**A target minimum direct gap among crystals of space group R3**

This search covers 10 crystals of space group R3. The goal is a minimum direct gap of 1.1 eV, within 0.1 eV. Each candidate is calculated in turn with LDA in VASP 6.6.1.

Previously calculated values of the formation energy are shown below. Each row is one candidate.

| candidate | formation energy (eV/atom) |
|---|---|
| GaIn6P7 | -0.241 |
| Os4Si3Ge | -0.272 |
| Mg2ZrGeO6 | -3.001 |
| LuAlGa2S6 | -1.129 |
| Zn6TeSe5 | -0.602 |
| Si5Ge2SnC4 | 0.281 |
| Mg2TiGeO6 | -2.947 |
| Zn4CdSnO6 | -1.546 |
| Mg2HfGeO6 | -3.046 |
| Lu2AlGaO6 | -3.379 |

Earlier results for crystals of space group R3 show a trend. Those with a higher formation energy mostly have a smaller minimum direct gap. This trend guides the choice of candidates.

The search starts with Lu2AlGaO6. The result is 4.1 eV. This lies above the target. Next is Zn6TeSe5, whose formation energy is higher, at -0.602 eV/atom. Its result is 1.2 eV. This crystal meets the target. No further candidates were checked.